Finding the pressure at which the electronic permittivity of BaZrN2 (P4/nmm) is 7.07, within 0.02, took several r2SCAN calculations in the unnamed plane-wave code, which I describe below. I should add that I can only run the calculations at 0, 4, 8 and 12 GPa and at nothing in between.

The first setting was 0 GPa, with a result of 6.76. With the first run at the very end of the range and its value too low, there was just one direction left to go. 8 GPa came next and gave 6.97. A straight line through the last two runs reaches the target at about 11.8 GPa, and the nearest setting available is 12 GPa, which gave 7.07. Since this lies within the tolerance, the search was complete after three runs.